For NiPd (P-3m1), the volume per atom depends on biaxial strain in the (0001) plane. The aim is a value of 12.891 Å³, within 0.020 Å³. The calculations are done with MACE-MPA-0 in MACE. The settings at which a calculation may be performed are restricted to -3, -2, -1 and 0 %.

The first run is at 0 %. It gives 13.380 Å³.

So far the result was too high. It is known that stretching a crystal usually gives it more volume. That pointed to -1 % as the next setting. The run gave 13.220 Å³.

The last two runs give a straight line. That line hits the target at roughly -3.1 %. So the next run is at -3 %. It yields 12.897 Å³.

The target is met within the tolerance. That ends the search after three runs.